This section finds the share of Te replaced by S that gives In3Sb3Te8Se (Cm) a density of 6.108 g/cm³. The tolerance is 0.080 g/cm³. MACE-MPA-0+D3(BJ) calculations in MACE are used. The choice of setting is limited to 0, 37.5, 50, 75 and 100 %.

The first run, at 75 %, gives 5.447 g/cm³.

The value is too low, and the direction is not yet known. A run at 37.5 % gives 6.067 g/cm³.

This lies within the tolerance. The search stops here, after two runs.